Which biaxial strain in the (001) plane brings the mean nearest-neighbour distance of BaAl2In2 (Imm2) to 2.9375 Å, within 0.0010 Å, was established by successive PBEsol calculations with VASP. Calculations are available only at 0, +1.2, +2.4 and +3.6 %, so the search is confined to these settings.

A first run at +2.4 % produces 2.9318 Å. Because stretching a crystal usually moves its atoms apart, a result that is too low points to the side of the range where +3.6 % lies, and the run at that setting gave 2.9368 Å. This lies within the tolerance, and the search ended there.